**Solution sheet: biaxial strain in the (001) plane and the volume per atom of Si3Ge3Sn4 (Imm2)**

Task: find the biaxial strain in the (001) plane at which Si3Ge3Sn4 (Imm2) has a volume per atom of 24.78 Å³, within 0.07 Å³. The runs use LDA in CP2K. The choice of setting is limited to -4.5, -3, -1.5 and 0 %.

Start at 0 %. The result is 25.20 Å³. The current value is too high. Physics tells us that stretching a crystal usually gives it more volume. This points to -3 %, which gives 24.31 Å³. The last two runs give a straight line. It reaches the target at about -1.4 %. We run at -1.5 %, the nearest setting, and get 24.75 Å³. That is close enough. The search took three runs.